Among 10 boron vacancies, we look for one whose defect formation energy comes to 5.91 eV, allowing 0.40 eV either way. We calculate the defect formation energy with SevenNet-l3i5 in SevenNet, one crystal at a time.

Here are the candidates together with their maximum shifts of a host atom, taken from earlier calculations.

<table>
<tr><th>candidate</th><th>crystal structure</th><th>defect</th><th>max. shift of a host atom (Å)</th></tr>
<tr><td>La4B2N5</td><td>C2/m</td><td>B vacancy, cell of 32 atoms</td><td>0.430</td></tr>
<tr><td>KBe2BO3F2</td><td>R32</td><td>B vacancy, cell of 35 atoms</td><td>0.320</td></tr>
<tr><td>AlGa2BN4</td><td>Pm</td><td>B vacancy, cell of 31 atoms</td><td>0.512</td></tr>
<tr><td>Zr2HfMoB8</td><td>Pmmm</td><td>B vacancy (site 1 of 2), cell of 23 atoms</td><td>0.081</td></tr>
<tr><td>TiTaB4</td><td>P6/mmm</td><td>B vacancy, cell of 23 atoms</td><td>0.041</td></tr>
<tr><td>NaMgBO3</td><td>C2/c</td><td>B vacancy, cell of 35 atoms</td><td>0.688</td></tr>
<tr><td>EuB6</td><td>Pm-3m</td><td>B vacancy, cell of 27 atoms</td><td>0.054</td></tr>
<tr><td>CsRbB2C14</td><td>Imm2</td><td>B vacancy, cell of 35 atoms</td><td>0.072</td></tr>
<tr><td>Ni2B</td><td>I4/mcm</td><td>B vacancy, cell of 23 atoms</td><td>0.045</td></tr>
<tr><td>BPO4</td><td>I-4</td><td>B vacancy, cell of 29 atoms</td><td>0.316</td></tr>
</table>

Earlier calculations on boron vacancies show a trend that guides our choice: crystals of this kind with a larger maximum shift of a host atom mostly have a higher defect formation energy.

To begin, we calculate the B vacancy in NaMgBO3 and obtain a defect formation energy of 10.08 eV. Since the value exceeds the target, the next candidate should have a smaller maximum shift of a host atom. The calculation for the B vacancy in La4B2N5, whose maximum shift of a host atom is 0.430 Å, gives 2.61 eV. Joining the last two results with a straight line points to a maximum shift of a host atom near 0.544 Å. We choose the B vacancy in AlGa2BN4, whose maximum shift of a host atom of 0.512 Å is closest, and get 6.18 eV. This matches the target of 5.91 eV, so this crystal is the one we were looking for. The search took three runs.